This section determines the biaxial strain in the (0001) plane at which the volume per atom of Nb3N2 (R-3m) equals 12.67 Å³ to within 0.02 Å³, using PET-MAD-S 1.6 calculations in UPET. Runs can be performed at 0, +1, +2 and +3 % and at no other settings.

Starting at 0 %, the calculation returns 12.57 Å³.

The current value is too low. It is known that stretching a crystal usually gives it more volume. The search therefore moves to +1 %, which yields 12.66 Å³.

The result is within the tolerance, so the search is complete after two runs.